The question is which share of Se replaced by S gives ThSeO (P4/nmm) a mean nearest-neighbour distance of 2.655 Å, allowing 0.002 Å. It is settled by SevenNet-0 calculations in SevenNet. Calculations are available only at the following settings: 0, 25, 50, 75 and 100 %.

The first run, at 50 %, gives 2.626 Å. This is too low. A single run does not show which way to go, so a second run is made at 75 %. It gives 2.615 Å.

Going the other way, to 25 %, gives 2.639 Å. The last step went the right way but not far enough, so the next run goes further, to 0 %. It gives 2.656 Å. With that, the result lies within the tolerance, and the search stops after four runs.